**Finding the pressure that gives NiPt (P4/mmm) a chosen lattice parameter c**

This section determines the pressure that brings the lattice parameter c of NiPt (P4/mmm) to 3.5027 Å within 0.0050 Å. The calculations use AM05 in SIESTA. We can run the calculation only at 0, 4, 8 and 16 GPa.

We begin at 0 GPa and obtain 3.5615 Å.

So far the value is too high. Given that pressure usually shortens the lattice parameters, the search turns to 4 GPa, where the calculation yields 3.5291 Å.

A linear estimate from the last two runs places the target near 7.3 GPa. We run at 8 GPa, the closest available setting, and obtain 3.4996 Å.

The result is close enough to the target of 3.5027 Å, so no further run is needed.